The question is which of 16 crystals that contain germanium has a minimum direct gap of 1.648 eV, within 0.200 eV. The minimum direct gap is calculated for one candidate at a time with PBEsol in Quantum ESPRESSO. The calculations were done on structures that had previously been relaxed with PBE.

The candidates are listed with their known mean atomic mass.

| candidate | structure | mean atomic mass (u) |
|---|---|---|
| HfGeO4 | Cmmm | 53 |
| Si7Ge5 | P3m1 | 47 |
| Mg2HfGeO6 | R3 | 40 |
| ScNbGe2O6 | Amm2 | 38 |
| Si3GeO8 | Cmmm | 24 |
| Si3GeO8 | C2 | 24 |
| Zn5GeO6 | P3m1 | 41 |
| Hf3GeO8 | C2 | 61 |
| CsGeBr3 | R3m | 89 |
| Si4GeC5 | P3m1 | 25 |
| Si2GeSnO8 | C2 | 31 |
| Hf2GeN4 | I-42d | 69 |
| GePbCO6 | P2 | 43 |
| SiGeO4 | Cc | 27 |
| GeSn2N4 | I-42d | 52 |
| GeO2 | P3_221 | 35 |

Earlier results for crystals that contain germanium show that those with a higher mean atomic mass mostly have a smaller minimum direct gap. This was used to guide the choice of candidates.

The first candidate is Hf3GeO8, for which 4.511 eV is obtained. With the result above the target, CsGeBr3 is calculated next, as its mean atomic mass of 89 u is higher. This yields 1.415 eV. The result is below the target. Hf2GeN4, whose mean atomic mass is lower (69 u), is calculated next, and 1.696 eV is obtained. This crystal matches the target of 1.648 eV within the tolerance and is taken as the result of the search.